At which biaxial strain in the (0001) plane does Cd3HgSe2S2 (P3m1) attain a density of 5.92 g/cm³, within a tolerance of 0.01 g/cm³? Calculations with Stillinger-Weber in LAMMPS 22 Jul 2025 are used to answer this. Calculations are available only at the following settings: -1, 0, +1 and +2 %.

A first calculation is carried out at 0 %. It gives 6.00 g/cm³. At this stage the result is too high. It is known that stretching a crystal usually lowers its density. The search therefore moves to +2 %, where the calculated value is 5.84 g/cm³. From the last two points, a linear estimate puts the target at roughly +1.0 %. Using +1 %, the nearest available setting, the calculation gives 5.92 g/cm³. The result matches the target within the tolerance, and the workflow stops after three runs.